We want to find the share of S replaced by O at which the bulk modulus of CaS (rock salt) comes to 110 GPa, to within 2 GPa, and use PET-OMAD-S calculations in UPET 0.3.1 for this purpose. It is worth keeping in mind that the runs are limited to a fixed set of settings, namely 0, 25, 75 and 100 %.

The first run, at 75 %, gives 86 GPa. The result is too low, but from one point we cannot yet see the direction. A second run at 25 % gives 67 GPa. The last step went the wrong way, so the next run is at 100 %, on the other side. It gives 110 GPa. With 110 GPa at 100 %, the target of 110 GPa is met, and the search ends after three runs.